Target: an effective hole mass of 3.61 mₑ (tolerance 0.08 mₑ) for Al3GaO6 (Cm), to be reached by adjusting the strain along [001] under uniaxial stress. Method PBEsol, code Quantum ESPRESSO 7.5. The available settings are -0.8, 0, +0.8 and +1.6 %, and runs at any other setting are not possible.

At 0 %, the result is 3.47 mₑ. This is under the target. A second point is needed to see which way to move, so the next run is at +1.6 %: 3.29 mₑ. A straight line through the last two runs reaches the target at about -1.24 %. The nearest available setting is -0.8 %, which gives 3.85 mₑ. Result: no setting within tolerance. Best available is 0 % at 3.47 mₑ. The target of 3.61 mₑ falls between -0.8 % and 0 %, and a linear fit between them gives about -0.29 %.